### Biaxial strain in the (0001) plane as a means of setting the density of Zn2SeS (P3m1)

At what biaxial strain in the (0001) plane does the density of Zn2SeS (P3m1) reach 4.72 g/cm³, within 0.01 g/cm³? We answer this with PBEsol calculations in VASP 6.6.1. Runs are limited to -1.6, -0.8, 0, +0.8 and +1.6 %, and no intermediate settings are available.

At 0 %, the starting point, the result is 4.82 g/cm³. So far the value is too high. It is known that stretching a crystal usually lowers its density. The search therefore moves to +1.6 %, which gives 4.72 g/cm³. This lies within the tolerance, and the search is complete after two runs in total.